**Selecting among crystals that contain aluminium by elastic constant C11**

Which of 14 crystals that contain aluminium reaches an elastic constant C11 of 98.05 GPa, to within 9.00 GPa? Candidates are calculated in turn with PET-MAD-S 1.6 in UPET 0.3.1.

The table below lists the formation energy of every candidate, taken from earlier calculations.

| candidate | structure | formation energy (eV/atom) |
|---|---|---|
| Al3SbAsP | P3m1 | -0.476 |
| Al3SbAs2 | I-4m2 | -0.469 |
| Al3In3Sb4N2 | P3m1 | -0.072 |
| Zn6AlBi | R-3m | 0.119 |
| Al2SbP | P-4m2 | -0.418 |
| ScAl2GaN4 | P3m1 | -1.413 |
| AlSb | rock salt | 0.044 |
| Al2In | CdI2 type | 0.154 |
| Al3Ga3Cd2 | P-4m2 | 0.139 |
| Mg4AlIn3 | R-3m | -0.071 |
| AlCuAg2 | I-4m2 | -0.006 |
| Zr10AlGaSb6 | P-31m | -0.840 |
| Sc2Hf2Al3 | P6/mmm | -0.374 |
| Al2PN | P4/mmm | -0.282 |

For crystals that contain aluminium, earlier results link a higher formation energy with a lower elastic constant C11 in most cases, which indicates where to look next.

First, AlSb is calculated, giving an elastic constant C11 of 132.39 GPa. Since the result exceeds the target, the next choice is Al2In, whose formation energy of 0.154 eV/atom is higher. It yields 84.81 GPa. Following a straight line through the two latest results, the target lies at a formation energy near 0.123 eV/atom, so Zn6AlBi (0.119 eV/atom), the nearest remaining candidate, is tried and gives 96.74 GPa. This is the crystal that matches 98.05 GPa, found after three runs.